## Strain normal to the plane of SrTiO3 (Amm2) as a function of biaxial strain in the (010) plane

Target: a strain normal to the plane of 0.5 % for SrTiO3 (Amm2), within 0.1 %. Variable: biaxial strain in the (010) plane. Method: PBE in VASP. Runs can be made only at -2, -1, +1 and +2 %. Settings in between cannot be run.

Start at +2 %. Result: −0.9 %. Because a crystal that is stretched in a plane usually gets thinner across it and the current value is too low, the next setting to try is −1 %. This yields 0.5 %. This lies within the tolerance. The search ends.